### Finding the share of Ti replaced by Hf that gives ZrTi3O8 (C2/m) a target density

This workflow looks for the share of Ti replaced by Hf that brings the density of ZrTi3O8 (C2/m) to 6.2 g/cm³, with a tolerance of 0.2 g/cm³. The calculations use optB88-vdW in SIESTA. Calculations are possible at 0, 33.3, 66.7 and 100 %. Settings in between these values are not covered.

The first run, at 100 %, gives 8.2 g/cm³. With the first run at the edge of the available settings already too high, the search can only continue in one direction. It proceeds to 33.3 %, where the result is 5.8 g/cm³. The target lies between the results at 33.3 % and 100 %, so the next run is at 66.7 %, between the two. It gives 7.0 g/cm³. Since 33.3 % and 66.7 % are neighbours among the available settings and their results bracket 6.2 g/cm³ without either being within the tolerance, no setting satisfies the search. The best available is 33.3 %, at 5.8 g/cm³. Linear interpolation gives about 44 % for the target.

All of the runs from the steps above are collected here in the order they were carried out.

```
share replaced (%)  density (g/cm³)
100                             8.2
33.3                            5.8
66.7                            7.0
```